For WS2 (R3m), which strain along [1-100] under uniaxial stress brings the minimum direct gap to 1.89 eV, within 0.01 eV? Each trial is an rVV10 calculation in the unnamed code. The available settings are -2.4, -1.6, -0.8 and 0 %. There are no runs at any other setting.

Starting point: 0 %, which gives 1.77 eV. Too low at an extreme setting means the search can only move one way. The next run uses -1.6 % and returns 1.85 eV.

A straight line through the last two runs reaches the target at about -2.40 %. The nearest available setting is -2.4 %, which gives 1.89 eV. This lies within the tolerance of the target, and the search is done.